### Tuning the density of Nb2AsP (Cm) by strain along [100] under uniaxial stress

The question was at which strain along [100] under uniaxial stress the density of Nb2AsP (Cm) reached 7.431 g/cm³, within 0.007 g/cm³. I answered it with calculations using PET-OMAD-S in UPET. I was limited to runs at -2, -1, 0, +1 and +2 %, so no intermediate settings were tried.

The starting point was 0 %, and the run there gave 7.391 g/cm³. Since stretching a crystal usually lowers its density and the current value was too low, the next run went to -2 %. That run gave 7.462 g/cm³. From a linear estimate based on the last two runs, the target lay at about -1.1 %. I used -1 %, the nearest setting available, and got 7.427 g/cm³. That matched the target of 7.431 g/cm³ within the tolerance, so I stopped.